On the pressure required for a given change in volume per atom of Si2GeSnO8 (P3)

For Si2GeSnO8 (P3), the pressure is sought at which the change in volume per atom comes to -5.0 %, within 0.4 %. Each run is a calculation with r2SCAN in VASP. The set of settings at which calculations were possible is limited to 2, 4, 6 and 8 GPa.

The starting point is 6 GPa, for which the calculation returns -11.6 %. This value is too low. Since a single run does not indicate in which direction to proceed, a second calculation is made at 8 GPa, which yields -13.9 %. On a linear estimate from the last two points, the target should be reached at roughly 0.3 GPa. At 2 GPa, the nearest setting available, the calculation gives -5.0 %. With this result inside the tolerance, the search is complete after three runs.

The following table gathers the runs described in this section, listed in the order in which they were performed.

| pressure (GPa) | change in volume (%) |
|---|---|
| 6 | -11.6 |
| 8 | -13.9 |
| 2 | -5.0 |